**Finding a crystal with a set mean nearest-neighbour distance among crystals that contain titanium**

Which of 10 crystals that contain titanium had a mean nearest-neighbour distance of 2.515 Å, within 0.020 Å? We calculated one candidate after another with PBEsol in VASP 6.6.1. For guidance, the mean atomic mass was already available for every candidate, as listed.

| candidate | structure | mean atomic mass (u) |
|---|---|---|
| ZrHfTi2Se8 | P422 | 83.10 |
| La3TiO6 | P-62m | 56.06 |
| TiRu2Si | P4/mmm | 69.52 |
| TiAl4CoNi2 | Pm | 41.51 |
| TiNbAl12W2 | I4/mmm | 52.01 |
| Ti4FeCoIr2 | R-3m | 86.34 |
| TiSeS | I2_12_12_1 | 52.97 |
| Ti2PdPt | Pmm2 | 99.31 |
| SrCaTiRuO6 | Pmmm | 37.26 |
| La2ScTiO6 | P4/mmm | 46.66 |

We relied on a trend seen earlier for crystals that contain titanium, where those with a higher mean atomic mass mostly also had a larger mean nearest-neighbour distance.

The mean nearest-neighbour distance of La2ScTiO6, the first candidate, was 2.132 Å. This was too low, so the next candidate had a higher mean atomic mass: ZrHfTi2Se8, at 83.10 u. It gave 2.514 Å. This was the crystal the search had been looking for, found after two runs.